We searched 11 crystals of space group R3m for a mean nearest-neighbour distance of 2.5556 Å (tolerance 0.0300 Å), calculating one candidate after another with SevenNet-l3i5 in SevenNet. The table lists the known mean atomic mass of every candidate.

\begin{tabular}{lr}
\hline
candidate & mean atomic mass (u) \\
\hline
B2AsP & 31.9 \\
HfPbO2F2 & 75.9 \\
Si3GeSn2C4 & 44.2 \\
CaZrCu2Sn2 & 82.6 \\
Al2PN & 24.7 \\
GaInCd3O6 & 56.2 \\
Cd5Se4S & 91.0 \\
Ga3In2As5 & 81.3 \\
NbSi7C8 & 24.1 \\
AlInAsP & 61.9 \\
ZrTaSiC & 78.1 \\
\hline
\end{tabular}

Earlier results for crystals of space group R3m suggest that the mean nearest-neighbour distance is mostly larger where the mean atomic mass is higher, and the search uses this as a guide.

For B2AsP, the first candidate, the mean nearest-neighbour distance is 2.0125 Å. Since the value falls short, we chose ZrTaSiC, with a higher mean atomic mass of 78.1 u, and obtained 2.3605 Å. Below the target, hence a higher mean atomic mass: Cd5Se4S, with 91.0 u, gives 2.6522 Å. A straight line through the last two results puts the target at a mean atomic mass of about 86.7 u. Of those left, CaZrCu2Sn2 comes nearest (82.6 u), and it gives 2.6987 Å. The result for CaZrCu2Sn2 moved away from the target, against the rule of thumb, so the mean atomic mass is not all that counts. The search continues. Since the result was too high, the search moved to Ga3In2As5, a crystal with a lower mean atomic mass of 81.3 u. Its value was 2.5367 Å. That identifies the crystal sought, and no further candidates are needed.